Looking for the biaxial strain in the (001) plane that gives MgGeO3 (C2/m) a band gap of 2.486 eV (within 0.020 eV). Using PBEsol in GPAW 26.7.0. The available settings are -3, -1.5, 0, +1.5 and +3 %. Nothing in between can be run.

At 0 % the value is 2.663 eV. Too high. One run does not show which way to go. Second run at -1.5 %: 2.777 eV. A line through the last two points hits the target near +2.3 %. Closest option is +3 %. Got 2.476 eV. That is within the tolerance. We stop here.